Which of 10 crystals that contain lead has a minimum direct gap of 0.43 eV, within 0.08 eV? We calculate the minimum direct gap with AM05 in SIESTA, one candidate after another. For the structures, we rely on a prior relaxation with PBEsol.

The mean atomic mass of each candidate is already known and appears in the following table.

| candidate | structure | mean atomic mass (u) |
|---|---|---|
| Pb3TeSe2 | P-3m1 | 151.2 |
| CdPbSeS | R3m | 107.7 |
| ZrTiPb2O6 | Fm-3m | 64.9 |
| CrPbO4 | P2_1/c | 53.9 |
| ZrTiPb2O6 | R3m | 64.9 |
| Pb5Te2Se3 | C2/m | 152.8 |
| HfTiPb2O6 | P4/mmm | 73.7 |
| SrTi2PbO6 | I-42m | 48.7 |
| TiSnPb2O6 | P4/mmm | 67.7 |
| BaTi2PbO6 | Fm-3m | 53.6 |

The choice follows a trend from earlier results for crystals that contain lead: where the mean atomic mass is higher, the minimum direct gap is mostly smaller.

Our first calculation, for ZrTiPb2O6 (Fm-3m), gives a minimum direct gap of 2.45 eV.

We continue with Pb3TeSe2, whose mean atomic mass is higher at 151.2 u, because the last result is too high. This yields 0.48 eV.

The value lies within the tolerance, so this is the crystal in question and no further candidates need checking.